Locating a chosen mean nearest-neighbour distance within crystals that contain tellurium

The aim of this search is a mean nearest-neighbour distance of 2.00 Å within 0.04 Å among 17 crystals that contain tellurium. The mean nearest-neighbour distance of each candidate was calculated individually with PBEsol in VASP. The following table lists the mean atomic mass of each candidate, which was known before the search.

| candidate | structure | mean atomic mass (u) |
|---|---|---|
| Zn2Hg3Te4Se | Imm2 | 132.2 |
| BeTe | zinc blende | 68.3 |
| In2TeS | R-3m | 97.3 |
| Ag6AsPTe8 | Pm | 110.9 |
| Pt2Te3Se | P1 | 142.0 |
| YAgTe2 | P-42_1m | 113.0 |
| AlCd2CuTe4 | I-42m | 103.2 |
| Cd4Te3Se | Cm | 113.9 |
| GaInCu2Te4 | I-4 | 102.8 |
| CdPbTe2O6 | Pm | 67.1 |
| CrTeO6 | P4mm | 34.4 |
| SnBiSbTe4 | I-4m2 | 137.1 |
| ZrMnIn2Te4 | I-42m | 110.8 |
| CaPdTe | I4_1md | 91.4 |
| Pb4TeSe3 | Cmmm | 149.2 |
| AuBiTeSe | R3m | 153.1 |
| MgCd5Te3Se3 | P3m1 | 100.5 |

Among crystals that contain tellurium, a higher mean atomic mass has mostly gone with a larger mean nearest-neighbour distance in earlier results, and I chose candidates accordingly.

The mean nearest-neighbour distance of CaPdTe, the first candidate, is 2.80 Å. Because this is too high, I picked CrTeO6 next, with a lower mean atomic mass (34.4 u). The calculation yields 1.77 Å. Because this is too low, I picked CdPbTe2O6 next, with a higher mean atomic mass (67.1 u). The calculation yields 2.00 Å. With this result, the crystal meets the target value 2.00 Å, and no further candidates were needed.